At which biaxial strain in the (0001) plane does the minimum direct gap of SiGe (R3m) come to 0.633 eV, within 0.008 eV? The question is addressed by calculations with r2SCAN+rVV10, carried out in VASP. The crystal structures were relaxed beforehand with PBEsol. Calculations are available only at 0, +0.8, +1.6 and +2.4 %, so the question can be answered only for these settings.

For the first run, at +1.6 %, the value obtained is 0.569 eV. A second run at 0 % serves to find the direction, as the first value is too low. This run yields 0.672 eV. A straight line through the last two runs reaches the target at about +0.61 %. The nearest available setting is +0.8 %, which gives 0.632 eV. With this value inside the tolerance, no further runs are needed.

Listed in the table that follows are all of the runs discussed above, from first to last.

```
strain (%)	minimum direct gap (eV)
1.6	0.569
0	0.672
0.8	0.632
```